This search finds the share of As replaced by Bi for which AlAs (zinc blende) reaches a lattice parameter a of 5.738 Å, with a tolerance of 0.003 Å. Runs use MACE-MPA-0 in MACE. Only the following settings are available for runs: 0, 3.7, 6.25 and 12.5 %.

Run 1 is at 6.25 %: 5.752 Å. The result exceeds the target. A second run at 12.5 %, to find the direction, gives 5.787 Å. From a straight line through the last two points, the target lies near 3.8 %. At 3.7 %, the nearest setting, the result is 5.737 Å. The result lies within the tolerance, and no further runs are needed.